Among 10 crystals of two elements, we want the one whose elastic constant C11 lies within 8.0 GPa of 168.1 GPa. We calculate the elastic constant C11 for one candidate at a time with MACE-MPA-0, using MACE 0.3.16. Earlier calculations give the following values of volume per atom for the candidates:

| candidate | structure | volume per atom (Å³) |
|---|---|---|
| SiSn | wurtzite | 27.37 |
| TiCu | P4/mmm | 14.43 |
| CrSi2 | P6_422 | 11.90 |
| In2Pt | antifluorite | 22.65 |
| In3Ir2 | P-3m1 | 20.03 |
| Zn3N2 | I4/mmm | 11.97 |
| NiMo2 | I4/mcm | 13.88 |
| Li9Si4 | P6_3/mmc | 15.23 |
| SiGe | P-3m1 | 21.77 |
| FeCo3 | Cu3Au type | 11.31 |

For crystals of two elements, previous results indicate that the elastic constant C11 mostly falls as the volume per atom rises: a larger volume per atom tends to mean a lower elastic constant C11. The choice of candidate follows this trend.

The calculation for SiSn, our first candidate, returns 101.1 GPa.

To bring the value up toward the target, we try a smaller volume per atom. In2Pt, at 22.65 Å³, gives 109.4 GPa.

Too low. We move to a crystal with a smaller volume per atom, namely In3Ir2 (20.03 Å³), which gives 172.6 GPa.

That meets the requirement, and this crystal is the one the search was after. The search took three runs.